## Searching among point defects in crystals that contain germanium for a given substitution energy

One at a time, 9 point defects in crystals that contain germanium are calculated with PBE+D3(BJ) in CP2K until one has a substitution energy of 0.90 eV, within 0.06 eV. The table lists the distance to the site's neighbours of each candidate from earlier calculations.

| candidate | crystal structure | defect | mean distance to neighbours (Å) |
|---|---|---|---|
| Ge3Sn | P3m1 | Bi-doped, cell of 36 atoms | 2.8353 |
| SiGeSn | P3m1 | Bi-doped, cell of 24 atoms | 2.8309 |
| Si3Ge2C | I-4m2 | P-doped, cell of 30 atoms | 2.4227 |
| Ge3C | P3m1 | Si-doped, cell of 32 atoms | 2.3301 |
| Ge5Sn3 | P3m1 | Tl-doped, cell of 32 atoms | 2.6664 |
| Ge3N4 | I-43d | O-doped, cell of 28 atoms | 1.9526 |
| SiGe | P3m1 | As-doped, cell of 36 atoms | 2.4370 |
| SnGeSiC | R3m | Sb-doped, cell of 28 atoms | 2.3336 |
| Ge | P6_3/mmc | As-doped, cell of 36 atoms | 2.5212 |

The choice is guided by earlier results for point defects in crystals that contain germanium: where the distance to the site's neighbours is larger, the substitution energy is mostly higher as well. The search starts with O-doped Ge3N4: -0.47 eV. The value is too low, so Si-doped Ge3C is tried next for its larger distance to the site's neighbours of 2.3301 Å. It gives -0.14 eV. That is too low, so a crystal with a larger distance to the site's neighbours comes next: Tl-doped Ge5Sn3, with 2.6664 Å. It gives 0.88 eV. This crystal is the one looked for, found after three runs.